At which biaxial strain in the (10-10) plane does the density of states near the Fermi level of CoRh (WC type) come to 1.267 states/eV per atom, within 0.009 states/eV per atom? This is answered with calculations in the unnamed code, using PBEsol. We can run calculations at the following settings only: -2.4, -1.2, 0, +1.2 and +2.4 %.

The search starts at +1.2 %. The result is 1.173 states/eV per atom.

The first value lies below the target. One run cannot tell which way to move. A second run at -1.2 % gives 1.264 states/eV per atom.

The result lies within the tolerance. The search took two runs in total.